Which of 12 crystals that contain indium has a minimum direct gap of 1.86 eV within 0.10 eV? Candidates are calculated one after the other with HSE06+D3 in VASP. Values of mean nearest-neighbour distance for each candidate, from earlier calculations, are listed below.

| candidate | mean nearest-neighbour distance (Å) |
|---|---|
| InBr3 (C2/m) | 2.689 |
| InBiS3 (R3m) | 2.649 |
| In2Se3 (P-3m1) | 2.693 |
| InS (R-3m) | 2.517 |
| InBi3S6 (R3m) | 2.706 |
| In2TeSe (P-3m1) | 2.738 |
| NbInF8 (Amm2) | 1.967 |
| In2TeSe (P3m1) | 2.739 |
| InSiTe3 (P-31m) | 2.561 |
| GaInS3 (Cmc2_1) | 2.325 |
| AlIn2Se3 (P1) | 2.492 |
| In2TeSe (P-6m2) | 2.736 |

Earlier results show that minimum direct gaps of crystals that contain indium mostly fall as their mean nearest-neighbour distances rise. The choice of candidates follows this.

Starting with GaInS3, the result is 3.07 eV.

Too high. Moving to a larger mean nearest-neighbour distance, the next run is AlIn2Se3 (mean nearest-neighbour distance 2.492 Å), with a result of 1.83 eV.

The result matches the target, which identifies this crystal as the one sought and ends the search.